I want to find the pressure at which V3Ag (Cu3Au type) has a volume per atom of 13.84 Å³, to within 0.03 Å³. The runs use PBEsol in SIESTA. Runs are possible only at the following settings: 0, 2.5, 5 and 7.5 GPa.

At 7.5 GPa the result is 13.54 Å³. The value so far is too low. Since pressure lowers the volume per atom, the next run moves to 2.5 GPa, which gives 13.85 Å³. The target of 13.84 Å³ is now met within the tolerance, so the search ends after two runs.